We look for the biaxial strain in the (0001) plane that gives ZnSiN2 (P3m1) an in-plane stress of 3.06 GPa, within 0.70 GPa, using PET-OMat-S calculations in UPET 0.3.1. The available runs cover -2, -1, +1 and +2 % and nothing in between.

We start at -2 % and obtain -7.83 GPa.

The value so far is too low. Since more stretching needs more tensile stress, the next setting to try is +1 %, which gives 3.55 GPa.

This lies close enough to the target to end the search.

By interpolation between the runs, the setting for exactly 3.06 GPa is roughly +0.87 %.